We look for a crystal with a band gap of 1.949 eV, give or take 0.080 eV, among 13 crystals that contain tellurium. The calculations use r2SCAN in GPAW and are done for one candidate at a time. Before these calculations, the structures were relaxed with a different method, PBEsol. For each candidate, the mean atomic mass is known in advance. It is listed here.

```json
[
  {"candidate": "ZnTe", "structure": "rock salt", "mean atomic mass (u)": 96.49},
  {"candidate": "Zn5Te2Se3", "structure": "Imm2", "mean atomic mass (u)": 81.90},
  {"candidate": "SnPb2TeSe2", "structure": "Imm2", "mean atomic mass (u)": 136.44},
  {"candidate": "KAuTe", "structure": "P6_3/mmc", "mean atomic mass (u)": 121.22},
  {"candidate": "Ca4Te3Se", "structure": "Pm-3m", "mean atomic mass (u)": 77.76},
  {"candidate": "Zn4Te2SeS", "structure": "Amm2", "mean atomic mass (u)": 78.47},
  {"candidate": "LaSbTe", "structure": "P4/nmm", "mean atomic mass (u)": 129.42},
  {"candidate": "Mg3TeSeS", "structure": "Imm2", "mean atomic mass (u)": 51.92},
  {"candidate": "LiInTe2", "structure": "I4/mcm", "mean atomic mass (u)": 94.24},
  {"candidate": "In2Ag2Te3S", "structure": "C2", "mean atomic mass (u)": 107.53},
  {"candidate": "Li2GePbTe4", "structure": "I-4", "mean atomic mass (u)": 100.51},
  {"candidate": "Ge4Te3Se", "structure": "Pm-3m", "mean atomic mass (u)": 94.04},
  {"candidate": "Cd2TeSe", "structure": "R3m", "mean atomic mass (u)": 107.85}
]
```

Earlier calculations on crystals that contain tellurium show that the band gap mostly decreases as the mean atomic mass increases. This rule, which we apply only to crystals that contain tellurium, guides the choice. A calculation for Zn5Te2Se3 comes first and yields 1.407 eV. We are below the target, so we move to Ca4Te3Se, with a lower mean atomic mass of 77.76 u. Its result is 1.977 eV. Since this crystal meets the target, the search is finished after two runs.